**Al5Co2PtRu2 (P4mm): strain along [001] under uniaxial stress required for a target volume per atom**

We seek the strain along [001] under uniaxial stress at which the volume per atom of Al5Co2PtRu2 (P4mm) reaches 12.92 Å³ within 0.01 Å³, using calculations with PBE in VASP. Calculations are available only at -2.4, -1.2, 0, +1.2 and +2.4 %.

The first run, at 0 %, gives 13.04 Å³. The current value is too high, and stretching a crystal usually gives it more volume. Accordingly, -1.2 % is tried next and yields 12.98 Å³. From a straight line through the last two results, the target lies at about -2.4 %. We run at -2.4 %, the nearest setting available, and obtain 12.92 Å³. The target of 12.92 Å³ is thus met within tolerance, after three runs.